A worked search: minimum direct gap across crystals of space group R3m

We have 10 crystals of space group R3m. We want one with a minimum direct gap of 1.37 eV, give or take 0.05 eV. Each candidate is calculated in turn, using SCAN in VASP 6.6.1. Before these calculations, each structure was relaxed with PBEsol. The table below lists the mean atomic mass of each candidate. These values are already known.

```
candidate,mean atomic mass (u)
InAlN2,42
Y2Sc2InN5,45
Al3In2As3P2,60
Zn4CdSe5,77
Cd5Te3Se2,110
MgCd4Te2Se3,97
Zn2SeS,60
CdPbTeSe,132
Sc2GaIn2N5,46
Al3GaIn3P7,51
```

We can use a trend seen in crystals of space group R3m. Those with a higher mean atomic mass mostly have a smaller minimum direct gap.

The first candidate is Sc2GaIn2N5. Its minimum direct gap comes out at 2.25 eV. Since the value exceeds the target, the next candidate should have a higher mean atomic mass. This is MgCd4Te2Se3, at 97 u, which yields 0.70 eV. A linear estimate from the last two results points to a mean atomic mass near 75 u. The closest remaining candidate is Zn4CdSe5, with 77 u. Its result is 1.35 eV. Target met. The result for Zn4CdSe5 is 1.35 eV. The search took three runs in all.